**Finding the biaxial strain in the (001) plane at which Si9Ge5 (C2) reaches a target mean nearest-neighbour distance**

I looked for the biaxial strain in the (001) plane that brings the mean nearest-neighbour distance of Si9Ge5 (C2) to 2.3796 Å, within 0.0010 Å, using Tersoff in LAMMPS 22 Jul 2025 and trying one setting after another. Runs are possible only at -0.8, 0, +0.8 and +1.6 %, so that is the set of settings to choose from.

The first setting was 0 %, with a result of 2.3730 Å.

The value so far was too low, and since stretching a crystal usually moves its atoms apart, the next setting had to lie on the side that corrects this. I chose +0.8 %, which gave 2.3802 Å. Since this lies within the tolerance, the search was complete after two runs.